The question here is at which pressure the lattice parameter c of KLaHf2O6 (Amm2) reaches 5.837 Å, within 0.005 Å. We answer it with PET-OMat-S calculations in UPET. The available settings are limited to 0, 2.5, 5 and 7.5 GPa.

At 7.5 GPa, the first calculation yields 5.727 Å. Our current value is too low, and pressure usually shortens the lattice parameters. The search therefore moves to 5 GPa, which gives 5.760 Å. A straight line through the last two runs reaches the target at about -0.8 GPa. The nearest setting available is 0 GPa, which gives 5.837 Å. That is within the tolerance, so the search ends here.